There are 8 crystals that contain nitrogen to choose from, and the aim is a band gap of 2.7 eV, within 0.1 eV. Each candidate's band gap is computed separately at the SCAN level in GPAW. Structural relaxation had been carried out in advance with PBE.

The candidates, together with their mean atomic mass, already known, are set out below.

| candidate | structure | mean atomic mass (u) |
|---|---|---|
| AlN | P6_3/mmc | 20.49 |
| ScInN2 | R-3m | 46.95 |
| AlGa5Sb3N3 | Pm | 65.24 |
| HfRu2N3 | P-3m1 | 70.44 |
| ZnSiN2 | R-3m | 30.37 |
| Al2GaN3 | Cmcm | 27.62 |
| GaInAsN | P3m1 | 68.37 |
| HfTa2N3 | P-3m1 | 97.07 |

Which candidate to try is decided with reference to crystals that contain nitrogen, for which earlier work shows that a higher mean atomic mass is mostly accompanied by a smaller band gap.

Starting with ScInN2, one obtains a band gap of 2.3 eV. The next candidate, ZnSiN2, has a lower mean atomic mass, namely 30.37 u, since the last result was too low. Its value is 2.6 eV. As the value lies within the tolerance of the target, this crystal is the one sought, found after two runs.